We searched for the thickness of a film with (001) faces that brings the electron affinity of SrO (rock salt) to 1.263 eV within 0.006 eV, using PBE in Quantum ESPRESSO. No setting other than 7.8, 10.4, 13 and 15.6 Å can be run.

Starting at 15.6 Å, we obtain 1.141 eV. Since the first run was already at an end of the range and came out too low, all remaining settings lie on one side. 13 Å is next and gives 1.158 eV. Right direction, too short a step. Going on to 7.8 Å gives 1.259 eV. The result is within tolerance, which ends the search after three runs.